Which of these 14 films that contain gallium reaches an ionisation energy of 3.03 eV, within 0.10 eV? We find out by running r2SCAN in the unnamed code on one candidate after another.

The table lists the band gap of each candidate, as known from earlier calculations.

```
candidate            crystal structure                     film  band gap (eV)
ScGaN2(10-10)                     R-3m                    4.5 Å           0.23
Ga2AgAsSe2(100)                  I-4m2                    4.0 Å           0.37
GaInSbAs(11-20)                    R3m                    8.6 Å           1.05
Ga3As2P(100)                     I-4m2                    6.0 Å           0.52
AlGa2SbAs2(11-20)                 P3m1                    4.1 Å           1.81
Al4GaAsP4(11-20)                   R3m                    3.9 Å           2.50
Ga2In2SbAsN2(11-20)                  –   7 Å, Sb at the surface           0.25
Al2GaInSbAs3(010)                   Cm                   10.4 Å           1.09
Ga10Hg5Se6S4(010)                    –    9 Å, S at the surface           1.22
Li5Ga5Te8Se2(11-20)                  –  11 Å, Se at the surface           1.10
Al2Ga3InSb6(10-10)                P31m                   13.1 Å           1.02
Al2GaAsP2(010)                    Imm2                    5.9 Å           0.68
Sc2GaN3(100)                    Cmc2_1                   10.7 Å           1.39
Ga2O3(010)                        Pbcn                   10.0 Å           1.60
```

The choice is guided by earlier results for films that contain gallium, in which those with a larger band gap mostly have a higher ionisation energy. First up is Ga3As2P(100), with an ionisation energy of 5.34 eV. The value is too high. Going to a smaller band gap, the next candidate is Ga2In2SbAsN2(11-20) at 0.25 eV, giving 4.65 eV. Too high, so we move to a smaller band gap and try ScGaN2(10-10) (0.23 eV), which gives 3.02 eV. So this is the crystal we wanted, and the search ends here.